### Which of the crystals that contain zinc has the wanted density

Which of 11 crystals that contain zinc comes to a density of 6.78 g/cm³, give or take 0.10 g/cm³? To find out, LDA calculations in GPAW are run for one candidate at a time. The following table lists the candidates with the mean atomic mass of each, taken as known.

| candidate | mean atomic mass (u) |
|---|---|
| SrZnAsF (P4/nmm) | 61.73 |
| BaSrZnMoO6 (F-43m) | 48.23 |
| Zn3TeC (Pmmm) | 67.15 |
| ZnO (wurtzite) | 40.69 |
| MgZn3Cd2O6 (P3m1) | 45.10 |
| ZnSnO2 (I4mm) | 54.02 |
| TiZn (CsCl type) | 56.62 |
| Mg2Zn2SeS3 (P3m1) | 44.32 |
| ZnHgS2 (R-3m) | 82.52 |
| ZnBeS2 (P-4m2) | 34.63 |
| Li2Zn (P6/mmm) | 26.42 |

Among crystals that contain zinc, a higher mean atomic mass has generally gone together with a higher density in earlier results, which helps to decide which candidate to try. The first candidate is ZnBeS2, with a calculated density of 3.57 g/cm³. As the result is too low, the search moves to a higher mean atomic mass and takes Zn3TeC (67.15 u), which comes out at 6.81 g/cm³. The value is close enough to the target of 6.78 g/cm³, so the search ends with this crystal.